Here's a search for the thickness of a film with (11-20) faces at which PdTe (NiAs type) has a mean nearest-neighbour distance of 2.6909 Å (tolerance 0.0020 Å). All runs are PET-OMAD-S, done in UPET 0.3.1. The calculations can only be done at 6.2, 8.3, 10.4 and 12.5 Å. Any answer has to come from that set.

Starting at 10.4 Å, the result is 2.7015 Å. The value is above the target, but a single run doesn't show the direction. A second run at 12.5 Å gives 2.7139 Å. Since the step went the wrong way, I tried 6.2 Å on the other side instead, which gives 2.6664 Å. Between 6.2 Å and 10.4 Å the value crosses the target, so 8.3 Å is next. It comes out at 2.6913 Å. That's within the tolerance, so the search is done.